### A target elastic constant C11 among crystals that contain mercury

Among 13 crystals that contain mercury, a crystal with an elastic constant C11 of 122.7 GPa within 3.0 GPa is sought. The elastic constant C11 is calculated for one candidate at a time, with WC in SIESTA 5.4.2. The table below lists the volume per atom of each candidate, taken from earlier calculations.

```
candidate   structure  volume per atom (Å³)
In2HgTe4        I-42m                 34.41
ZnHgS2         P6_3mc                 22.53
MgHgSn2As4        I-4                 28.48
MgHgTe2          P3m1                 34.84
Mg2HgTe2Se       P3m1                 31.90
Hg3TeS2         I-4m2                 28.58
HgSO4           F-43m                 25.51
MgHgO2           R-3m                 13.42
Hg3PbTe4        P-43m                 36.63
Hg2SeS           R-3m                 21.62
HgPbS2           P3m1                 29.45
CdHgSeS          P3m1                 27.35
HgPb2Te3        P-3m1                 31.51
```

A trend is known from earlier results for crystals that contain mercury: a larger volume per atom mostly goes with a lower elastic constant C11. It is applied here to guide the choice.

For MgHgTe2, the first candidate, an elastic constant C11 of 55.3 GPa is obtained. A smaller volume per atom is sought because the last value is too low. The candidate Hg2SeS (21.62 Å³) is taken and gives 120.8 GPa. This is the crystal that was looked for. The search is concluded after two runs.